### Finding a target shear modulus within crystals of space group Pmm2 that contain antimony

One candidate at a time, PET-OMat-S calculations in UPET give the shear modulus of 16 crystals of space group Pmm2 that contain antimony until one reaches 23.26 GPa, within 0.70 GPa. Below, the volume per atom of each candidate, taken from earlier calculations.

```
candidate      volume per atom (Å³)
AlGa3SbAsP2                  23.633
AlGaInSb3                    32.173
AlGaIn2Sb2As2                29.774
GaBSbAs                      21.120
In4SbAs3                     31.308
Ga2InAuSb4                   31.505
Ga3In2BSb6                   29.743
Al8SbAs7                     24.331
Al6Sb5P                      28.421
In4SbAs2P                    30.398
Ta3V3Sb2                     17.095
In2Ni3Pd3Sb2                 17.777
AlGaIn2SbAs3                 28.020
Al2SbP                       25.100
In2Ni3Cu3Sb2                 16.620
AlGa3SbP3                    22.851
```

For crystals of space group Pmm2 that contain antimony, a larger volume per atom has mostly come with a lower shear modulus in earlier results, and the choice uses this.

The first candidate is GaBSbAs. Its shear modulus comes out as 39.27 GPa.

The last result is above the target, so the search moves to a larger volume per atom. AlGaIn2SbAs3, with 28.020 Å³, gives 28.35 GPa.

Joining the last two results by a straight line points to a volume per atom of roughly 31.236 Å³. In4SbAs3 lies nearest with 31.308 Å³ and yields 22.87 GPa.

Done in three runs: this crystal is the one that was looked for.